The question here is which pressure brings the minimum direct gap of LuScSi2O7 (C2) to 5.55 eV, with a tolerance of 0.01 eV. The runs were done with r2SCAN in VASP. The set of possible settings is limited to 0, 2, 4 and 8 GPa.

Our first run is at 0 GPa. It yields 5.36 eV. Starting from an extreme setting gave a value that is too low. That leaves settings on one side only, and the next run, with 4 GPa, gives 5.47 eV. A straight line through the two latest results hits the target at about 6.9 GPa. The closest setting is 8 GPa, with a result of 5.55 eV. That is within the tolerance, which ends the search after three runs.